Among 11 crystals that contain aluminium, the search looks for a band gap of 2.181 eV, allowing 0.200 eV. Each candidate is calculated separately with r2SCAN+rVV10 in VASP 6.6.1. Structural relaxation was done in advance, with PBE.

The candidates and their known mean atomic masses:

| candidate | structure | mean atomic mass (u) |
|---|---|---|
| AlGaIn2Se6 | R3 | 80 |
| Al5Mo | P6_322 | 38 |
| Al3GaIn4N8 | Pm | 45 |
| AlCo | R-3m | 43 |
| ScAlN2 | Pna2_1 | 25 |
| MgHfAl2O6 | R32 | 35 |
| LaLuAl2O6 | Imm2 | 46 |
| AlIn3As2N2 | R3m | 69 |
| YScAl2O6 | P4/mmm | 28 |
| AlP | zinc blende | 29 |
| AlW3Mo2N6 | Cm | 71 |

The choice of the next candidate follows a trend from earlier results for crystals that contain aluminium: where the mean atomic mass is higher, the band gap is mostly smaller.

For Al5Mo, the first candidate, the band gap is 0.000 eV. The result falls short of the target. Next comes ScAlN2, whose mean atomic mass is lower at 25 u. Result: 3.416 eV. A straight line through the last two results puts the target at a mean atomic mass of about 30 u. Of the remaining candidates, AlP comes nearest (29 u) and gives 1.911 eV. Fitting a straight line to the last two points places the target near a mean atomic mass of 28 u. YScAl2O6, with 28 u, is nearest among those left and yields 2.176 eV. The crystal meets the criterion, so no further candidate is needed. Total: four runs.